The volume per atom of SrSnO3 (cubic perovskite) as a function of strain along [111] under uniaxial stress

We searched for the strain along [111] under uniaxial stress that brought the volume per atom of SrSnO3 (cubic perovskite) to 13.595 Å³, to within 0.010 Å³, using rigid-ion Morse calculations in LAMMPS 22 Jul 2025. Only a fixed set of settings was available for the simulations: -2, -1, 0, +1 and +2 %.

The first run, at 0 %, gave 13.463 Å³. The value so far was too low. Since stretching a crystal usually gives it more volume, the next run used +1 %, which gave 13.529 Å³. A straight line through the last two runs reached the target at about +2.0 %. The nearest available setting was +2 %, which gave 13.595 Å³. This matched 13.595 Å³ closely enough, and the search was complete.

All of these runs are collected in the following table, in the order they were carried out.

| strain (%) | volume per atom (Å³) |
|---|---|
| 0 | 13.463 |
| 1 | 13.529 |
| 2 | 13.595 |